The goal is a lattice parameter a of 3.2875 Å, within 0.0020 Å, for NbReSe2S2 (R3m), and the setting we vary is the pressure. All runs use PBE+D3(BJ) in VASP 6.6.1. Runs are only possible at the following settings: 0, 1, 2 and 3 GPa.

A first run at 0 GPa comes out at 3.3144 Å. Our current value is too high. Physics points the way here: pressure usually shortens the lattice parameters. Following that, we moved to 1 GPa and obtained 3.3007 Å. The linear estimate from the last two runs is about 2.0 GPa. The closest setting we can use is 2 GPa, which yields 3.2876 Å. This meets the tolerance, and the search is finished.

Here is the full list of runs from this page, kept in the order we ran them.

```
pressure (GPa)   a (Å)
0               3.3144
1               3.3007
2               3.2876
```